Which of the films with (110) faces has the wanted minimum direct gap

9 films with (110) faces. Looking for a minimum direct gap of 1.807 eV (within 0.100 eV). One calculation per candidate, PBEsol in VASP.

The table lists the mean nearest-neighbour distance for each candidate. These values come from earlier calculations.

```
candidate      crystal structure                     film  mean nearest-neighbour distance (Å)
ZnSe(110)            zinc blende                   10.1 Å                                2.404
LuVO4(110)              I4_1/amd                    7.4 Å                                1.791
InSb(110)            zinc blende                    4.6 Å                                2.784
InCuSe2(110)               I-42d                   12.2 Å                                2.419
Rb2SiF6(110)               Fm-3m                    5.9 Å                                1.959
Sn2IF3(110)                 Cmcm                    4.1 Å                                2.289
Al5Ga2N7(110)                  –  11 Å, Ga at the surface                                1.871
AlInP2(110)                I-42d                    4.0 Å                                2.351
K3Sb(110)                  Fm-3m                    8.9 Å                                3.470
```

We pick using a trend seen before in films with (110) faces. Those with a larger mean nearest-neighbour distance mostly have a smaller minimum direct gap. The trend is not assumed beyond films with (110) faces.

Started with Sn2IF3(110). Got 2.924 eV. Over target, so larger mean nearest-neighbour distance next. Candidate InCuSe2(110), mean nearest-neighbour distance 2.419 Å. Result: 0.451 eV. From the last two results, a straight line points to a mean nearest-neighbour distance of about 2.348 Å. Ran AlInP2(110) (2.351 Å): 2.086 eV. Too high. Next comes ZnSe(110), whose mean nearest-neighbour distance is larger at 2.404 Å. Its result is 1.782 eV. This crystal is the one we wanted. Search done after four runs.